We want to find the strain along [100] under uniaxial stress at which the mean nearest-neighbour distance of LaLuO3 (C2/m) comes to 2.2667 Å, to within 0.0005 Å, and use r2SCAN calculations in VASP 6.6.1 for this purpose. Runs exist for -1, 0, +1 and +2 % and for no other settings, so the question has to be answered on this grid.

At 0 %, the starting point, the result is 2.2648 Å.

Our current result is too low. We know from physics that stretching a crystal usually moves its atoms apart. This points to +2 % as the next setting, and the calculation gives 2.2682 Å.

A straight line through the last two runs reaches the target at about +1.1 %. The nearest setting available is +1 %, which gives 2.2668 Å.

With this value inside the tolerance, the search is complete after three runs.

All of the runs discussed so far are collected in the following table in the order they were carried out.

| strain (%) | mean nearest-neighbour distance (Å) |
|---|---|
| 0 | 2.2648 |
| 2 | 2.2682 |
| 1 | 2.2668 |